The question is at which share of Ge replaced by C the density of Si3Ge (P-4m2) reaches 3.007 g/cm³, within 0.020 g/cm³. I approached it with PBEsol calculations in GPAW. Runs are possible at 0, 25, 50, 75 and 100 % and at no other settings.

At 75 %, the calculation gives 2.870 g/cm³.

Because the result is too low and the trend is not yet known, I ran a second calculation at 50 %. The result was 3.003 g/cm³. This agrees with 3.007 g/cm³ within the tolerance, so no further runs are needed.